This search looks for the biaxial strain in the (001) plane at which the phonon-limited hole mobility at 300 K normal to the strained plane of ScInN2 (P-4m2) comes to 54.7 cm²/(V s), to within 0.8 cm²/(V s). PBEsol calculations, run in Quantum ESPRESSO 7.5. Mobilities combine HSE06 bands (VASP) with GGA electron–phonon couplings (Quantum ESPRESSO). Runs are possible only at -2, -1, 0, +1 and +2 %.

First run at 0 % gives 50.1 cm²/(V s).

Below target. One run does not show which way to go, so +1 % is tried next: 46.2 cm²/(V s).

The last two runs put the target at about −1.2 % on a straight line. The closest setting, −1 %, gives 52.5 cm²/(V s).

Straight-line estimate: −1.7 %. Next run at −2 %, the nearest available, returns 55.1 cm²/(V s).

That meets the target of 54.7 cm²/(V s) within tolerance. Search closed after four runs.

The table gives all runs described here, in chronological order.

```
strain (%)  phonon-limited hole mobility at 300 K normal to the strained plane (cm²/(V s))
0                                                                                     50.1
1                                                                                     46.2
−1                                                                                    52.5
−2                                                                                    55.1
```